On the biaxial strain in the (0001) plane required for a given maximum atomic spin moment of Ca3VAs2C (P-6m2)

The task is to find the biaxial strain in the (0001) plane at which the maximum atomic spin moment of Ca3VAs2C (P-6m2) reaches 1.917 μB, within 0.005 μB. This is answered by calculations with PBEsol in VASP 6.6.1. Calculations can be carried out only at the following settings: 0, +1, +2 and +3 %.

The search begins at 0 %, where the result is 1.876 μB. The first run, at the extreme setting, gave a value that was too low, which leaves only one direction open. The run at +2 % comes next and yields 1.949 μB.

Taking the last two runs and assuming a straight line, the target is expected near +1.1 %. The nearest possible setting is +1 %, and it gives 1.916 μB. This lies within the tolerance of the target value, and no further runs are needed.

The following table records each of the runs described above, in the order in which they were made.

```
strain (%)  max. spin moment of an atom (μB)
0                                      1.876
2                                      1.949
1                                      1.916
```